Sought is the biaxial strain in the (100) plane at which Si2GeSnO8 (Pm) has a volume per atom of 9.30 Å³, within 0.01 Å³. Calculations with rigid-ion Morse in LAMMPS are used. Calculations can be carried out only at -2.25, -1.5, -0.75 and 0 %.

Starting at 0 %, the result is 9.46 Å³.

It is known that stretching a crystal usually gives it more volume. With the current value too high, -1.5 % was therefore chosen next, and 9.30 Å³ was obtained.

This is within the tolerance, and the search ends.